Calculations with PBEsol in the unnamed plane-wave code are used to locate the share of Ni replaced by Zn at which TiNi4SiO8 (F-43m) has a longitudinal speed of sound of 7.258 km/s, within 0.020 km/s. Calculations are available only at 25, 50, 75 and 100 %.

At 25 %, the starting point, the value is 7.365 km/s.

A value that is too high at the extreme setting of the range leaves only one direction open. The search continued with 50 % and obtained 7.264 km/s.

This satisfies the tolerance around the target 7.258 km/s, and the search concludes after two runs.